**A target formation energy among crystals of space group Amm2**

Which of 14 crystals of space group Amm2 has a formation energy of -1.2393 eV/atom, within 0.1000 eV/atom? The formation energy is calculated for one candidate at a time, with PBEsol in VASP.

The table lists the candidates with their mean nearest-neighbour distance. The values come from earlier calculations.

<table>
<tr><th>candidate</th><th>mean nearest-neighbour distance (Å)</th></tr>
<tr><td>HfNb3CN3</td><td>2.19</td></tr>
<tr><td>Al3GaSb3As</td><td>2.57</td></tr>
<tr><td>MnFe2Co2Ni7</td><td>2.44</td></tr>
<tr><td>CuAg6Pt7</td><td>2.74</td></tr>
<tr><td>TaWSi2Ge2</td><td>2.67</td></tr>
<tr><td>TaWMoAs3</td><td>2.56</td></tr>
<tr><td>Ca2AgPb</td><td>3.15</td></tr>
<tr><td>LuNiC2</td><td>1.80</td></tr>
<tr><td>CoPt5Si2Ge</td><td>2.37</td></tr>
<tr><td>Zr2HfVS8</td><td>2.40</td></tr>
<tr><td>RbNbO3</td><td>2.08</td></tr>
<tr><td>RbKTa2O6</td><td>2.16</td></tr>
<tr><td>NiCu2Ag3Pb2</td><td>2.69</td></tr>
<tr><td>ZrTeS5</td><td>2.36</td></tr>
</table>

Earlier results for crystals of space group Amm2 show that those with a larger mean nearest-neighbour distance mostly have a higher formation energy. This trend guided the choice of candidates. The first candidate is MnFe2Co2Ni7. Its formation energy is -0.0578 eV/atom. The result is too high. The next crystal, RbNbO3, has a smaller mean nearest-neighbour distance of 2.08 Å. It yields -2.5797 eV/atom. A straight line through the two latest results points to a mean nearest-neighbour distance near 2.27 Å. HfNb3CN3 has a mean nearest-neighbour distance of 2.19 Å, the closest among those left. The result is -1.2883 eV/atom. This is the crystal that was looked for. No further crystals were checked.